In this protocol the defect formation energy of 11 nitrogen vacancies is calculated one crystal after the other with PET-OMAD-S in UPET until one of them reaches 2.86 eV within 0.08 eV. Earlier calculations provide the maximum shift of a host atom for every candidate, and these values are collected in the table below.

| candidate | crystal structure | defect | max. shift of a host atom (Å) |
|---|---|---|---|
| Sc2GaN3 | Immm | N vacancy (site 2 of 2), cell of 29 atoms | 0.07 |
| Si2GeN4 | R3m | N vacancy (site 1 of 4), cell of 27 atoms | 0.18 |
| Zr2Hf4C3N3 | Cm | N vacancy (site 3 of 3), cell of 23 atoms | 0.04 |
| TaMo2N3 | Pmm2 | N vacancy (site 3 of 4), cell of 23 atoms | 0.08 |
| V3Al3N8 | P-6 | N vacancy (next to 3 Al), cell of 27 atoms | 0.10 |
| TaWCN | Pmm2 | N vacancy, cell of 31 atoms | 0.03 |
| AlIn2N3 | Imm2 | N vacancy (next to 1 Al), cell of 29 atoms | 0.20 |
| ZrTi4N5 | C2/m | N vacancy (next to 6 Ti), cell of 29 atoms | 0.10 |
| Sc5InN6 | C2/m | N vacancy (next to 1 In and 5 Sc), cell of 35 atoms | 0.42 |
| Hf4C3N | R-3m | N vacancy, cell of 31 atoms | 0.04 |
| HfTi4N5 | R-3m | N vacancy (site 1 of 3), cell of 39 atoms | 0.06 |

The choice of candidate follows a trend seen in earlier results for nitrogen vacancies: where the maximum shift of a host atom is larger, the defect formation energy is mostly lower.

1. The search starts with the N vacancy in Si2GeN4, whose defect formation energy is calculated to be 2.56 eV.
2. Because the last result is too low, we move to the N vacancy in V3Al3N8, whose maximum shift of a host atom of 0.10 Å is smaller. The calculation yields 2.19 eV.
3. Against the expectation, the value for the N vacancy in V3Al3N8 lies further from the target, which shows that the maximum shift of a host atom does not determine the outcome by itself. We proceed with the search. Since the result lies below the target, we turn to a crystal with a smaller maximum shift of a host atom, namely the N vacancy in TaWCN at 0.03 Å. It gives 3.83 eV.
4. The straight line through the last two results hits the target near 0.07 Å in maximum shift of a host atom. Of the crystals left, the N vacancy in Sc2GaN3 is nearest, with 0.07 Å. It comes out at 2.91 eV.

With this value inside the tolerance, the crystal sought has been found, and the search ends after four runs.